The question is which strain along [110] under uniaxial stress gives SrCu2O2 (I4_1/amd) a uniaxial stress of 0.85 GPa, to within 0.08 GPa. I answered it with CHGNet 0.3.0 calculations in the chgnet package. Runs are only available at -1.6, -0.8, +0.8 and +1.6 %.

A first run at +0.8 % gives 0.38 GPa. Since more stretching needs more tensile stress and the value so far is too low, +1.6 % is the next setting to try. It gives 0.80 GPa. That is close enough, so the search stops after two runs.